The band gap of Si3SnO8 (R3m) as a function of pressure

We searched for the pressure that brought the band gap of Si3SnO8 (R3m) to 3.35 eV, to within 0.01 eV, using LDA calculations in ABINIT. Only a fixed set of settings was available for the simulations: 0, 2.5, 5 and 7.5 GPa.

The first run, at 0 GPa, gave 3.26 eV. Since the first run, at one end of the settings, had landed too low, the remaining candidates all lay on one side of it. The calculation at 2.5 GPa followed and returned 3.32 eV. Since the last step had not gone far enough, a run at 5 GPa followed. It gave 3.35 eV. That was close enough to 3.35 eV, and the search ended after three runs.

Each run mentioned above is listed here in the order in which it was done.

| pressure (GPa) | band gap (eV) |
|---|---|
| 0 | 3.26 |
| 2.5 | 3.32 |
| 5 | 3.35 |